Adjusting share of Se replaced by S to reach a target lattice parameter c for CdPbTeSe (R3m)

The aim here is to find the share of Se replaced by S for which CdPbTeSe (R3m) has a lattice parameter c of 7.5550 Å, to within 0.0050 Å. Calculations were carried out with SIESTA 5.4.2 at the RPBE level. Runs are available at 0, 33.3, 66.7 and 100 % and at no other settings.

We began at 33.3 %, which yields 7.6476 Å.

As the result lies above the target and one point alone does not show which way to proceed, we tried 0 % next, obtaining 7.6498 Å.

The last step went in the wrong direction, so the next run was made on the other side, at 66.7 %. It gives 7.6132 Å.

The previous step fell short of the target while moving the right way. The next setting, 100 %, gives 7.5560 Å.

This lies within the tolerance, and the search ends here.